The question is which of 9 films with (100) faces has an ionisation energy of 5.861 eV, within 0.080 eV. It is answered by calculating the ionisation energy of the candidates one by one, with PBE in CP2K. For the relaxation of the crystal structures, which was done before these calculations, r2SCAN had been used.

Before the search is started, the known values of band gap for the candidates are listed, taken from earlier calculations.

```
candidate,crystal structure,film,band gap (eV)
YScN2(100),P4/nmm,10.1 Å,0.56
HfO2(100),C2/m,18.9 Å,3.50
NbSi2BiO8(100),I-4m2,3.4 Å,1.19
ScIn2N3(100),Cmc2_1,5.3 Å,0.82
TiSiO4(100),C2/m,8.9 Å,1.39
ZrTiO4(100),Pmma,9.7 Å,2.22
GaIn3Te4(100),I-42m,8.3 Å,0.54
Si2Ge3Sn(100),I-4m2,"6.1 Å, H-capped",1.10
Hg3Te2Se(100),I-4m2,6.8 Å,0.61
```

The choice of candidates can be guided by earlier results for films with (100) faces. In those, the ionisation energy was mostly higher when the band gap was larger.

First, ZrTiO4(100) is calculated, and a value of 6.514 eV is found.

The result lies above the target. For this reason TiSiO4(100) is taken next, as its band gap is smaller (1.39 eV). A value of 5.811 eV is obtained.

This crystal is therefore the one that was looked for, and the search is complete.